**Identifying, among films that contain vanadium, a crystal with a specified ionisation energy**

Among 11 films that contain vanadium, a crystal is sought with an ionisation energy of 3.931 eV, within a tolerance of 0.100 eV. The ionisation energy of each candidate is calculated in turn with PBEsol, using the unnamed plane-wave code.

For each candidate, the band gap has been determined in earlier calculations. These values are collected below.

```
candidate	crystal structure	film	band gap (eV)
VTl2CS(11-20)	P-6m2	3.5 Å	0.332
VSbO4(100)	I-4m2	3.9 Å	2.467
V2Mn2O7(110)	C2/m	5.0 Å	0.942
Li2VO2F(110)	C2/m	7.9 Å	0.466
Mg2V2O7(110)	C2/m	10.1 Å	2.823
MgVO3(110)	Cmcm	18.6 Å	0.423
V2CuO6(100)	P-1	10.4 Å	0.434
Na3VO4(100)	I-42m	5.0 Å	2.832
YVO4(101)	I4_1/a	9.1 Å	3.011
VTlO3(010)	Pbcm	16.4 Å	2.657
Ca2VN3(001)	C2/c	17.2 Å	1.566
```

For films that contain vanadium, earlier results suggest that a larger band gap usually accompanies a higher ionisation energy, and the candidates are chosen with this in mind. The search begins with VTlO3(010), whose ionisation energy is calculated to be 6.918 eV. This result is too high, so a crystal with a smaller band gap is taken next: V2CuO6(100), with a band gap of 0.434 eV. It gives 6.698 eV. To lower the result, the search moves to a smaller band gap, selecting VTl2CS(11-20) (0.332 eV). The value obtained is 3.605 eV. To raise the result, the search moves to a larger band gap, selecting MgVO3(110) (0.423 eV). The value obtained is 3.873 eV. MgVO3(110) meets the target with 3.873 eV.